On the biaxial strain in its plane required for a given electron affinity of MoSeS (single layer)

For MoSeS (single layer), the biaxial strain in its plane is sought at which the electron affinity comes to 4.6 eV, within 0.1 eV. Each run is a calculation with PBEsol in VASP. The set of settings at which calculations were possible is limited to 0, +1.2, +2.4 and +4.8 %.

At 0 %, the initial run yields 3.9 eV. A value that is too low at an extreme setting leaves only one direction open. Accordingly, +1.2 % was examined next, and it gave 4.1 eV. A straight line through the preceding two runs meets the target at approximately +4.2 %. Since +4.8 % is the nearest setting available, the calculation is made there, giving 4.6 eV. This lies within the tolerance around the target of 4.6 eV, and the search ends after three runs.

The complete sequence of runs is given in the table that follows, beginning with the earliest.

```
strain (%)  electron affinity (eV)
0                              3.9
1.2                            4.1
4.8                            4.6
```